Which strain along [010] under uniaxial stress brings Sr2CaTi3O9 (Cmmm) to the desired transverse strain

The task was to determine the strain along [010] under uniaxial stress that brings the transverse strain of Sr2CaTi3O9 (Cmmm) to −0.22 % within 0.05 %. I used LDA in VASP 6.6.1 for this. The calculations can only be carried out at -2, -1, +1 and +2 %, so the answer is limited to these settings.

The starting point was −1 %, where the result was 0.26 %. It is known that a crystal that is stretched in one direction usually shrinks across it. As the value was too high, the next run used +2 %, and the result was −0.49 %. Drawing a straight line through the last two results, one arrives at about +0.9 %. The closest setting available is +1 %, and it gave −0.25 %. As this is within the tolerance, no further runs were needed. The search took three runs in total.